**Finding a suitable effective electron mass among crystals of space group Amm2**

Among 16 crystals of space group Amm2, the aim was to find one with an effective electron mass of 0.298 mₑ, within 0.040 mₑ. Each candidate was calculated separately with r2SCAN in VASP.

Before the search, the band gap of each candidate was collected from earlier calculations:

```
candidate      band gap (eV)
CrMoO6                   1.7
Al4AsP3                  1.7
Rb6SbPTe8                0.6
SrTi2SnO6                1.9
ScTaSn2O6                2.7
Na3Ta2NbB2O12            2.8
Cs2Y2Hg2Se5S             1.9
CsGeIBr2                 1.0
Sc2Al3GaN6               2.1
KHf2AsO6                 3.8
Ga8As5P3                 1.4
YSc2Al3N6                1.3
Mg2CdHgSeS3              1.6
Sr2HfTiO6                2.9
HfGeO4                   5.1
CaTi2PbO6                2.7
```

The choice was guided by earlier results for crystals of space group Amm2, in which a larger band gap was mostly found together with a larger effective electron mass.

1. The first calculation was for CaTi2PbO6, and the result was 0.813 mₑ.
2. Since the result was above the target, I moved to a smaller band gap and took Ga8As5P3 (1.4 eV). This gave 0.080 mₑ.
3. The value was too low. The next candidate therefore had a larger band gap: Cs2Y2Hg2Se5S, with 1.9 eV, which gave 0.293 mₑ.

This identified the crystal that had been sought, so no more candidates were checked.